Worked example: searching crystals that contain yttrium for a target formation energy

Here is a search problem. Which of these 12 crystals that contain yttrium has a formation energy of -0.735 eV/atom to within 0.040 eV/atom? We answer it with UPET 0.3.1 at the PET-OMAD-S level, one candidate after another. Each candidate's mean atomic mass is known in advance and listed here.

| candidate | structure | mean atomic mass (u) |
|---|---|---|
| YTaB4 | Pmmm | 52.18 |
| YScN2 | P3m1 | 40.47 |
| Y4SeS3 | Pm-3m | 66.35 |
| YPt5 | P6/mmm | 177.38 |
| YZnPt | I4mm | 116.46 |
| Y2Sc4AlGaN8 | Cmmm | 35.40 |
| Y3ScSb4 | Pm-3m | 99.84 |
| Y2Sc2GaN5 | C2/m | 40.75 |
| YSc2AlN4 | Cm | 32.73 |
| Y4As3P | Pm-3m | 76.42 |
| Y2AlGaN4 | P3m1 | 41.32 |
| YSc2AlN4 | R3m | 32.73 |

To choose the next candidate, we use a trend from earlier results for crystals that contain yttrium: where the mean atomic mass is higher, the formation energy is mostly higher too.

We start with Y4SeS3, which gives -2.067 eV/atom.

Being below the target, the result points to a higher mean atomic mass. For YZnPt (mean atomic mass 116.46 u), the calculation gave -0.759 eV/atom.

That matches the target of -0.735 eV/atom, so the search ends with this crystal.